This search covers 9 crystals of two elements. The goal is a Fermi velocity of 2.257 ×10⁵ m/s within 0.080 ×10⁵ m/s, and candidates are calculated one after another using optB88-vdW in Quantum ESPRESSO 7.5. Before these calculations, all structures had been relaxed with PBE+D3(BJ). The mean atomic mass is already known for every candidate and is listed below.

| candidate | structure | mean atomic mass (u) |
|---|---|---|
| InSe | P6_3/mmc | 97 |
| IrTe2 | CdI2 type | 149 |
| TiTe2 | CdI2 type | 101 |
| InSe | zinc blende | 97 |
| ZrTe2 | CdI2 type | 115 |
| PdTe2 | CdI2 type | 121 |
| HfTe2 | CdI2 type | 145 |
| RhTe2 | CdI2 type | 119 |
| ZrCl | R-3m | 63 |

Earlier results for crystals of two elements show that those with a higher mean atomic mass mostly have a higher Fermi velocity. We use this to guide the choice of the next candidate.

The first candidate is RhTe2, and its Fermi velocity comes out at 6.538 ×10⁵ m/s. That is above the target, so the next candidate should have a lower mean atomic mass: InSe (P6_3/mmc), whose mean atomic mass is 97 u. It gives 6.020 ×10⁵ m/s. To bring the value down toward the target, we try a lower mean atomic mass. ZrCl, at 63 u, gives 2.251 ×10⁵ m/s. That meets the requirement, and this crystal is the one the search was after. The search took three runs.